### Adjustment of biaxial strain in the (010) plane to reach a target density of states near the Fermi level in Si3GeC6 (Cm)

The search concerns Si3GeC6 (Cm) and asks which biaxial strain in the (010) plane brings its density of states near the Fermi level to 0.159 states/eV per atom, within 0.004 states/eV per atom. The answer is obtained from PBE+D3 calculations in VASP 6.6.1. Structural relaxation had been performed separately, with r2SCAN, before the values reported here were computed. Calculations are available only at -2.4, -1.2, 0, +1.2 and +2.4 %.

Initially, a run is made at +1.2 %. It returns 0.138 states/eV per atom.

Since the result falls short of the target and the direction of the dependence is not yet known, a further run follows at -1.2 %. The result there is 0.078 states/eV per atom.

A straight line through the last two runs reaches the target at about +2.0 %. The nearest available setting lies at +2.4 %, where the result is 0.159 states/eV per atom.

The result meets the target of 0.159 states/eV per atom within the tolerance, so the search stops after three runs.